Calculations with PBEsol in GPAW 26.7.0 with local orbitals were run one candidate at a time to find which of 10 crystals that contain germanium had a minimum direct gap of 1.79 eV, within 0.10 eV. The crystal structures had been relaxed beforehand with PBE. The following table lists the mean atomic mass, already known for each candidate.

| candidate | mean atomic mass (u) |
|---|---|
| Si5GeN8 (Pm) | 23.2 |
| Hf2GeO6 (Immm) | 58.4 |
| SiGeSn2O8 (Cmmm) | 38.8 |
| ZrSiGe2O8 (P-1) | 32.7 |
| Si2GeO6 (C222) | 25.0 |
| TiGe2SnO6 (R3m) | 40.8 |
| SiGe2SnO8 (P-1) | 35.0 |
| Si2GeC3 (P6_3mc) | 27.5 |
| Zr2GeO6 (C222) | 39.0 |
| Ti2GeO6 (C222) | 29.4 |

Among crystals that contain germanium, earlier results indicated that the minimum direct gap was mostly smaller where the mean atomic mass was higher. The search was guided by this.

1. Si2GeO6 was taken first, and its minimum direct gap came out at 4.51 eV.
2. Since the value was too high, the next candidate had a higher mean atomic mass. This was TiGe2SnO6, with a mean atomic mass of 40.8 u, and it gave 1.71 eV.

With this result close enough to 1.79 eV, the search among the crystals was complete.